The task is to find which of 11 films with (11-20) faces that contain lead has a density of states near the Fermi level of 0.26 states/eV per atom, within 0.02 states/eV per atom. We shall calculate the density of states near the Fermi level with PBEsol in the unnamed plane-wave code, taking one candidate after another. The table below lists the mean nearest-neighbour distance of each candidate, taken from earlier calculations.

| candidate | crystal structure | film | mean nearest-neighbour distance (Å) |
|---|---|---|---|
| ThPb(11-20) | R-3m | 5.2 Å | 3.2986 |
| Th5Ge2Pb3(11-20) | – | 9 Å, Ge at the surface | 3.1482 |
| GeSnPb3C3(11-20) | P3m1 | 5.9 Å | 2.1162 |
| Li4Ag2PbBi(11-20) | R3m | 4.7 Å | 2.7167 |
| Si7Pb(11-20) | R3m | 9.9 Å | 2.3723 |
| TaPbSe2(11-20) | P-6m2 | 5.1 Å | 2.6431 |
| Th5Sn2Pb3(11-20) | – | 9 Å, Sn at the surface | 3.2757 |
| SiSn2Pb(11-20) | R3m | 6.7 Å | 2.7193 |
| CdPbTe2(11-20) | R-3m | 11.2 Å | 2.9362 |
| Ti4HgPbC2(11-20) | P-6m2 | 4.7 Å | 2.2471 |
| GePb2C(11-20) | R3m | 6.1 Å | 2.1842 |

In earlier results for films with (11-20) faces that contain lead, the mean nearest-neighbour distance and the density of states near the Fermi level mostly rise together, with a larger mean nearest-neighbour distance going with a higher density of states near the Fermi level. This tells us which candidate to pick.

The search starts with SiSn2Pb(11-20), for which we obtain 0.53 states/eV per atom. The result is above the target, so the next candidate should have a smaller mean nearest-neighbour distance. We choose Si7Pb(11-20), with 2.3723 Å, and get 0.27 states/eV per atom. That falls within the tolerance, so the search among the crystals is complete.